Finding the pressure at which ScTaO4 (Cmc2_1) reaches the wanted density

Goal: the pressure at which the density of ScTaO4 (Cmc2_1) reaches 6.510 g/cm³, within 0.030 g/cm³. Calculations with PBEsol in VASP 6.6.1 answer this. The available settings are limited to 0, 3, 6 and 12 GPa.

Run 1 at 0 GPa gives 6.338 g/cm³. So far the result is too low, and pressure raises the density. The search therefore moves to 3 GPa, giving 6.525 g/cm³. The result meets the target of 6.510 g/cm³ within tolerance, and the search is complete. Interpolated between runs, exactly 6.510 g/cm³ corresponds to about 2.76 GPa.